The target is a mean nearest-neighbour distance of 2.530 Å, with a tolerance of 0.030 Å. We compute candidates from 12 crystals of space group Pmn2_1 one after the other, using rev-vdW-DF2 in VASP. The mean atomic mass is already known for every candidate. The table lists it:

| candidate | mean atomic mass (u) |
|---|---|
| CdSnTeSe | 109.42 |
| ReWTe2S2 | 114.89 |
| TaCrSe4 | 91.47 |
| Ga2NCl | 47.23 |
| MgGeF4 | 28.82 |
| ZnSnTe2 | 109.82 |
| SiCN2 | 17.03 |
| HgSnTeSe | 131.47 |
| ZnPbTe2 | 131.94 |
| HgSe4S | 91.42 |
| Sn2PF | 71.85 |
| CaSe4S | 64.67 |

Among crystals of space group Pmn2_1, a higher mean atomic mass mostly goes with a larger mean nearest-neighbour distance, according to earlier results. We use this to pick the next candidate.

We begin with HgSnTeSe and find 2.819 Å.

To lower the result, we pick CdSnTeSe, whose mean atomic mass is lower at 109.42 u. The calculation gives 2.795 Å.

The result lies above the target. We move to a lower mean atomic mass and choose HgSe4S (91.42 u), which yields 2.391 Å.

A straight line through the last two results puts the target at a mean atomic mass of about 97.61 u. Among the remaining candidates TaCrSe4 comes nearest (91.47 u), and it gives 2.516 Å.

The value meets the target of 2.530 Å within the tolerance, so this crystal is the one we want.